The biaxial strain in the (0001) plane is varied for Ga3InSe3S (P3m1). The aim is an in-plane stress of 0.8 GPa, with a tolerance of 0.2 GPa. GPAW computes each run with PBE+D3(BJ). Only the following settings can be computed: -1.6, -0.8, +0.8 and +1.6 %.

A run at +1.6 % comes first. It returns 1.6 GPa.

The value so far is too high. We know that more stretching needs more tensile stress. The next setting is therefore +0.8 %. It gives 0.8 GPa.

The target of 0.8 GPa is met within the tolerance. The search stops here.